Among 10 crystals of space group Cmcm, one with a formation energy of -1.497 eV/atom is sought. The tolerance is 0.100 eV/atom. Candidates are calculated one after the other with r2SCAN in GPAW 26.7.0.

The mean atomic mass needs no calculation here. The known values are listed below.

```
candidate  mean atomic mass (u)
NaGaF4                    28.12
TiSi2                     34.68
TlPbI3                   158.46
Sn2Pb3O7                  80.92
NaBF4                     18.30
LiAg                      57.41
VFeO4                     28.46
YRe2SiC                  100.28
NaAlF4                    20.99
NaHg                     111.79
```

Among crystals of space group Cmcm, a higher mean atomic mass mostly goes with a higher formation energy. Earlier results show this. The choice of candidate follows from it.

1. First candidate: NaAlF4. The calculation gives -3.577 eV/atom.
2. The result is below the target. So a crystal with a higher mean atomic mass comes next: YRe2SiC, at 100.28 u. It yields -0.583 eV/atom.
3. The last two results suggest, on a straight line, a mean atomic mass of about 76.07 u. The nearest candidate still open is Sn2Pb3O7 (80.92 u). Its result is -1.480 eV/atom.

It matches the target of -1.497 eV/atom. The search stops after three runs.